# Adjustment of the biaxial strain in the (100) plane for a chosen mean nearest-neighbour distance of Ba3Al2Si2 (Immm)

To find the biaxial strain in the (100) plane that gives Ba3Al2Si2 (Immm) a mean nearest-neighbour distance of 2.955 Å within 0.002 Å, I ran a series of PBEsol calculations with GPAW. Only a fixed set of settings could be run, namely -3, -1.5, 0, +1.5 and +3 %.

The first run, at 0 %, gave 2.938 Å.

The last result was too low, and because stretching a crystal usually moves its atoms apart, the following run used +1.5 %. It returned 2.947 Å.

A straight line through the last two runs reaches the target at about +2.8 %. The nearest available setting is +3 %, and it gave 2.956 Å.

This is within the tolerance, so the search ended there after three runs.